Which of 10 crystals with the antifluorite structure has a minimum optical phonon frequency of 90.6 cm⁻¹, within 10.0 cm⁻¹? To find out, we calculate the minimum optical phonon frequency with PBEsol in the unnamed code, one candidate at a time. The table below lists the mean nearest-neighbour distance for each candidate, taken from earlier calculations.

```
candidate	mean nearest-neighbour distance (Å)
In2Au	2.829
Ga2Au	2.635
Ti2Co	2.478
Mg2Si	2.739
In2Cd	2.951
Li2O	1.983
Cd2Ge	2.805
Li2S	2.449
Al2Co	2.427
Al2Au	2.600
```

For crystals with the antifluorite structure, earlier results show that the mean nearest-neighbour distance and the minimum optical phonon frequency mostly move in opposite directions, so that a larger mean nearest-neighbour distance goes with a lower minimum optical phonon frequency. We used this trend to pick the next candidate. The first candidate is Ti2Co, and its minimum optical phonon frequency comes out as 243.8 cm⁻¹. Since we are above the target, we look for a larger mean nearest-neighbour distance. For Cd2Ge it is 2.805 Å, and the result is 96.9 cm⁻¹. This is the crystal we were looking for, so the search ends here after two runs.